Finding the pressure at which YAl2 (cubic Laves) reaches a target density

At which pressure does the density of YAl2 (cubic Laves) reach 3.959 g/cm³, within 0.010 g/cm³? This section answers the question with MACE-MPA-0 calculations in MACE 0.3.16. Calculations are available only at 0, 0.5, 1 and 2 GPa.

Beginning at 1 GPa, the calculation returns 3.935 g/cm³. It is known that pressure raises the density. Given a result that is too low, the search continued with 2 GPa, which gave 3.985 g/cm³. The neighbouring settings 1 GPa and 2 GPa give results on either side of 3.959 g/cm³, both outside the tolerance. No setting in the search satisfies it. The best available is 1 GPa, with 3.935 g/cm³, while a linear estimate puts the target at about 1.48 GPa.